**The biaxial strain in the (001) plane at which ZrTiNb4N6 (C2) reaches a chosen mean nearest-neighbour distance**

At which biaxial strain in the (001) plane does the mean nearest-neighbour distance of ZrTiNb4N6 (C2) come to 2.1393 Å, within 0.0007 Å? This is determined here with PET-OMAD-S calculations carried out in UPET. Only the settings -0.8, 0, +0.8 and +1.6 % are available for the runs.

The initial run is made at 0 % and gives 2.1435 Å. Stretching a crystal usually moves its atoms apart, as is known from physics. With the current value too high, this fixes the side on which the next setting lies, and −0.8 % was therefore run. Its result was 2.1391 Å. With 2.1391 Å at −0.8 %, the target of 2.1393 Å is met, after two runs in total.